# Mo (bcc): adjusting the isotropic strain to match a given pressure

We want the isotropic strain that brings the pressure of Mo (bcc) to 23.8 GPa, with a tolerance of 1.0 GPa. To find it, we run calculations with r2SCAN in the unnamed code at several settings. Only the settings -3, -2.5, -2, -1.5, -1 and -0.5 % are open to us, so we work with these.

Our first try is at -2 %, and it comes out at 18.7 GPa. So far the result is too low. Here it helps that compressing the lattice raises the pressure. Following that, we move to -3 %, which gives 30.0 GPa. A linear estimate from the last two runs puts the target at roughly -2.45 %. The nearest setting we can use is -2.5 %, which gives 24.2 GPa. The result falls within the tolerance, so the search is finished after three runs.